We search among 10 crystals of three elements for one with a formation energy of -0.598 eV/atom within 0.100 eV/atom, computing one candidate after the other with MACE-MPA-0+D3(BJ) in MACE. For each candidate, the table gives the mean nearest-neighbour distance known from earlier calculations.

| candidate | mean nearest-neighbour distance (Å) |
|---|---|
| InAlSb2 (P-4m2) | 2.7049 |
| In2SeS (P-3m1) | 2.5965 |
| TaNbP2 (Imm2) | 2.4879 |
| Al2TeO6 (Cmmm) | 1.8807 |
| CdHg4Te5 (Imm2) | 2.8363 |
| YInO3 (P3m1) | 2.2281 |
| SnSiO4 (P2) | 1.7253 |
| TaNbO5 (Pmn2_1) | 1.9004 |
| NaGaBr4 (Cmcm) | 2.4607 |
| AlGa2Sb3 (P3m1) | 2.6514 |

To choose candidates, we use a trend from earlier results: among crystals of three elements, a larger mean nearest-neighbour distance mostly comes with a higher formation energy. First we compute CdHg4Te5 and find a formation energy of -0.147 eV/atom. We need a smaller mean nearest-neighbour distance and take InAlSb2, with 2.7049 Å. It returns -0.060 eV/atom. Contrary to the rule, InAlSb2 lands further from the target, so other factors besides the mean nearest-neighbour distance matter. We continue. Since the value is too high, we choose TaNbP2, with a smaller mean nearest-neighbour distance of 2.4879 Å, and obtain -1.026 eV/atom. A linear estimate from the last two results suggests a mean nearest-neighbour distance of roughly 2.5840 Å. The closest remaining candidate is In2SeS (2.5965 Å), which yields -0.550 eV/atom. That matches the target -0.598 eV/atom within the tolerance, and the search stops at this crystal after four runs.